# Search of elemental crystals for a wanted Young's modulus

Among 12 elemental crystals, one with a Young's modulus of 412 GPa, within 20 GPa, was to be found. Candidates were calculated one at a time with rSCAN in VASP.

The table below gives the volume per atom for each candidate, as obtained in earlier calculations.

```
candidate     volume per atom (Å³)
Ge (diamond)                  23.0
Sn (diamond)                  35.5
Au (fcc)                      17.5
Ir (fcc)                      14.3
W (bcc)                       15.7
Mo (bcc)                      15.6
Ta (bcc)                      18.0
Re (fcc)                      14.7
C (diamond)                    5.6
Li (fcc)                      21.1
Ag (fcc)                      17.2
Si (diamond)                  20.1
```

For elemental crystals, a larger volume per atom has been found in earlier results to go mostly with a lower Young's modulus. The choice was guided by this.

1. The first calculation was done for Ir and gave a Young's modulus of 584 GPa.
2. The result exceeded the target, and Ta, whose volume per atom was 18.0 Å³, was chosen for its larger volume per atom. It gave 172 GPa.
3. A linear estimate from the last two results places the target at a volume per atom of about 15.8 Å³. The nearest remaining candidate is W, at 15.7 Å³, which gave 406 GPa.

This agrees with the target of 412 GPa within the tolerance, and the search was concluded with this crystal. In total, three runs were made.